Tuning the volume per atom of Al4NiCuIr2 (Cmmm) by strain along [010] under uniaxial stress

The question addressed here is at which strain along [010] under uniaxial stress the volume per atom of Al4NiCuIr2 (Cmmm) comes to 12.611 Å³ within 0.008 Å³. Calculations with LDA in SIESTA provide the answer. Calculations are available only at the settings -1.2, 0, +1.2 and +2.4 %.

The first run, at 0 %, gives 12.546 Å³. The value obtained so far is too low. Since stretching a crystal usually gives it more volume, the next run uses +1.2 %, which gives 12.587 Å³. The last two runs, joined by a straight line, point to roughly +1.9 %. At +2.4 %, the closest setting that can be used, the result is 12.626 Å³. No available setting meets the target within the tolerance. The target of 12.611 Å³ lies between the results for the neighbouring settings +1.2 % and +2.4 %, but neither result is close enough. The nearest is +2.4 %, with 12.626 Å³, and a linear interpolation between the two reaches the target at about +1.9 %.

The table below collects the runs described above in chronological order.

| strain (%) | volume per atom (Å³) |
|---|---|
| 0 | 12.546 |
| 1.2 | 12.587 |
| 2.4 | 12.626 |